Calculations with PBE in VASP 6.6.1 were used to determine at which strain along [001] under uniaxial stress the volume per atom of LaAlO3 (cubic perovskite) came to 11.18 Å³, within 0.01 Å³. Runs were possible at 0, +1, +2 and +3 % and at no intermediate or further settings.

The first run, at 0 %, gave 11.07 Å³. The value so far was too low. Since stretching a crystal usually gives it more volume, the next run used +1 %, which gave 11.12 Å³. Drawing a straight line through the last two results placed the target near +2.2 %. The closest setting available was +2 %, and it gave 11.17 Å³. This was within the tolerance, and the search ended there.